This section finds the biaxial strain in the (0001) plane that gives TaAs (WC type) a density of 11.9 g/cm³, within 0.1 g/cm³. All runs used optB88-vdW as implemented in CP2K 2026.2. Only -3, -1.5, 0, +1.5 and +3 % are available as settings for the runs.

A first calculation at -1.5 % yields 12.2 g/cm³.

It is known that stretching a crystal usually lowers its density. The result so far was too high, so the next setting was +1.5 %. This gave 11.7 g/cm³.

A straight line through the last two runs reaches the target at about +0.3 %. The nearest available setting is 0 %, which gives 11.9 g/cm³.

The target was 11.9 g/cm³, and this result is within the tolerance. The search ended after three runs.

The table below lists all runs in the order in which they were made.

| strain (%) | density (g/cm³) |
|---|---|
| -1.5 | 12.2 |
| 1.5 | 11.7 |
| 0 | 11.9 |